## Screening of crystals of the CsCl type that contain silver for a wanted mean nearest-neighbour distance

A mean nearest-neighbour distance of 2.861 Å, to within 0.020 Å, is the aim of a search among 9 crystals of the CsCl type that contain silver. Candidates are calculated one at a time with vdW-DF-C09 in SIESTA.

Each candidate is listed below with its mean atomic mass, known in advance.

| candidate | mean atomic mass (u) |
|---|---|
| MgAg | 66.09 |
| LiAg | 57.41 |
| LaAg | 123.39 |
| ZnAg | 86.62 |
| ScAg | 76.41 |
| InAg | 111.34 |
| AgPb | 157.53 |
| AgSn | 113.29 |
| CdAg | 110.14 |

Among crystals of the CsCl type that contain silver, a larger mean nearest-neighbour distance is mostly seen where the mean atomic mass is higher, according to earlier results. This guides the selection.

1. For ZnAg, taken first, the mean nearest-neighbour distance is found to be 2.699 Å.
2. As the value is too low, AgSn is calculated next, its mean atomic mass being higher at 113.29 u. The result is 3.040 Å.
3. The last two results, joined by a straight line, suggest a mean atomic mass of about 99.29 u. Among those left, CdAg (110.14 u) is closest, and it gives 2.865 Å.

This crystal matches the target of 2.861 Å, and the search is stopped.